Goal: a lattice parameter a of 4.11 Å for ZnSe (P6_222), within 0.01 Å, by choosing the share of Zn replaced by Cd. Method: PET-OMat-S, run in UPET. Only the settings 0, 33.3, 66.7, 83.3 and 100 % are open to us.

First run: at 0 %, the result is 4.01 Å.

The first run used an extreme setting. Its value is too low. Only settings on one side remain. The next run uses 33.3 %. It gives 4.12 Å.

This meets the target within the tolerance. The search took two runs.

An interpolation between runs places exactly 4.11 Å at about 30.3 %.